## Which pressure brings V (bcc) to the wanted density?

Our target is a density of 6.417 g/cm³ for V (bcc), within 0.020 g/cm³. We vary the pressure and calculate each setting with r2SCAN in GPAW. At present the workflow accepts just the settings 0, 3, 6 and 12 GPa.

We start at 0 GPa and get 6.272 g/cm³.

The last run leaves the value too low. It is known that pressure raises the density. Accordingly, the next run takes 6 GPa, giving 6.463 g/cm³.

We now know the target lies between 0 GPa and 6 GPa. A run at 3 GPa, in between, gives 6.369 g/cm³.

The search ends without a match. Settings 3 GPa and 6 GPa are neighbours and enclose 6.417 g/cm³, yet both miss the tolerance. Of the two, 6 GPa gives the closer value, 6.463 g/cm³, and a linear estimate places the target near 4.5 GPa.

We list the runs from this report in the table below, keeping the order in which they were made.

| pressure (GPa) | density (g/cm³) |
|---|---|
| 0 | 6.272 |
| 6 | 6.463 |
| 3 | 6.369 |